The biaxial strain in the (0001) plane at which the volume per atom of Mg2Zn3Cd2O7 (R3m) attains 13.178 Å³, within 0.040 Å³, was located by means of SevenNet-0 calculations in SevenNet 0.13.0. Runs are available at -2.4, -1.2, 0, +1.2 and +2.4 % and at no other settings.

At 0 %, the initial run gave a value of 13.608 Å³. The next setting, -1.2 %, was selected on physical grounds: the value so far was too high, and stretching a crystal usually gives it more volume. This run gave 13.404 Å³.

A linear estimate based on the last two runs places the target near -2.5 %. We therefore calculated at -2.4 %, the closest available setting, and obtained 13.196 Å³. The result is within the tolerance, and no further runs were needed. In total the search took three runs.